The aim is the biaxial strain in the (110) plane at which the density of SrS (rock salt) comes to 3.55 g/cm³, within 0.01 g/cm³. The runs use PBEsol in GPAW. Only the settings 0, +1.2, +2.4 and +3.6 % can be computed.

At 0 %, the first run yields 3.73 g/cm³. It is known that stretching a crystal usually lowers its density. The value so far is too high, so the search continues with +2.4 %, which yields 3.61 g/cm³. A straight line through the last two runs reaches the target at about +3.6 %. The nearest available setting, +3.6 %, gives 3.55 g/cm³. The result lies close enough to 3.55 g/cm³, within the tolerance, and the search is complete.